This section asks one question. What number of layers gives MoS2 (P6_3/mmc) a band gap of 1.897 eV, within 0.010 eV? Runs with non-SCC DFTB+LJ in DFTB+ settle it. All structures were first relaxed with PBE+D3(BJ). The calculations here used those structures. The calculations can be done at 1, 2, 3 and 5 layers only.

A first run at 3 layers gives 1.945 eV. This lies above the target. To learn which way to go, a second run follows at 1 layer. It yields 2.132 eV. The last step went the wrong way. So the next run is at 5 layers, on the other side. It gives 1.892 eV. This is within the tolerance, and the search ends.